# Finding the biaxial strain in the (100) plane at which TiO2 (I4_1/amd) reaches a target band gap

To find the biaxial strain in the (100) plane that gives TiO2 (I4_1/amd) a band gap of 2.573 eV (within 0.006 eV), I ran a series of LDA+U calculations in VASP. All structures used here come from an earlier relaxation with r2SCAN. The set of settings is fixed at -1.5, 0, +1.5 and +3 %, and runs outside that set are not possible.

Starting at +3 %, the calculation gives 2.686 eV. At an end of the range, the first value was too high. There is nothing further out to try, so the search steps inward to +1.5 %, where the value is 2.635 eV.

A straight line through the last two runs reaches the target at about -0.3 %. The nearest available setting is 0 %, which gives 2.594 eV. That moved in the right direction but not far enough. Going further, to -1.5 %, gives 2.570 eV. That falls within the tolerance around the target, which ends the search.